A Debye temperature of 435.61 K, within 10.00 K, is sought among 12 crystals that contain titanium. The Debye temperature of each candidate is obtained separately from a SevenNet-0 calculation in SevenNet. What is known beforehand is the mean atomic mass of each candidate, as given below.

\begin{tabular}{lrr}
\hline
candidate & structure & mean atomic mass (u) \\
\hline
BaSrHfTiO6 & Pmmm & 54.73 \\
Hf2TiN2 & R3m & 86.57 \\
TiTaVN3 & P-6 & 53.63 \\
Hf2TiSnO8 & P2 & 54.30 \\
HfTiSe4 & Pc & 90.37 \\
TiNb2C3 & P-3m1 & 44.95 \\
Ba3Ti2TaO9 & P-3m1 & 55.51 \\
ZrTi2TaO8 & Cmm2 & 41.32 \\
Mg2TiGeO6 & R3 & 26.51 \\
Gd2TiN3 & Immm & 67.40 \\
TiNb2O6 & P-3m1 & 36.63 \\
TiN & rock salt & 30.94 \\
\hline
\end{tabular}

The choice is guided by earlier results for crystals that contain titanium, in which the Debye temperature mostly falls as the mean atomic mass rises.

The search opens with Mg2TiGeO6, for which the result is 642.19 K. To bring the result down, a crystal with a higher mean atomic mass is needed, and TiTaVN3, with a mean atomic mass of 53.63 u, gives 436.17 K. This meets the target of 435.61 K within the tolerance, so this crystal is the match, after two runs.